# Fermi velocity across crystals that contain molybdenum

I used AM05 in Quantum ESPRESSO to find which of 8 crystals that contain molybdenum reaches a Fermi velocity of 5.820 ×10⁵ m/s. The tolerance was 0.200 ×10⁵ m/s, and each run covered one candidate. The crystal structures had been relaxed beforehand with PBEsol, a different method from the one used here.

For all candidates, the mean atomic mass is known beforehand:

| candidate | mean atomic mass (u) |
|---|---|
| WMoN2 (P-3m1) | 76.95 |
| NbMo3 (R-3m) | 95.19 |
| HfMoN2 (P-6m2) | 75.61 |
| WMo3 (R-3m) | 117.92 |
| TiMoN2 (P-3m1) | 42.96 |
| TaMoCN (R3m) | 75.73 |
| PtMo (P4/mmm) | 145.52 |
| CuMo (P4/nmm) | 79.75 |

Among crystals that contain molybdenum, a higher mean atomic mass mostly goes with a higher Fermi velocity. That is what earlier results show. It guided my choice here.

The search began with WMoN2. That gives 7.447 ×10⁵ m/s.

That is too high. So the next candidate has a lower mean atomic mass: HfMoN2, at 75.61 u. It gives 2.385 ×10⁵ m/s.

The result is below the target. I moved to a crystal with a higher mean atomic mass, TaMoCN with 75.73 u. It comes out at 5.819 ×10⁵ m/s.

That settles it, after three runs in total.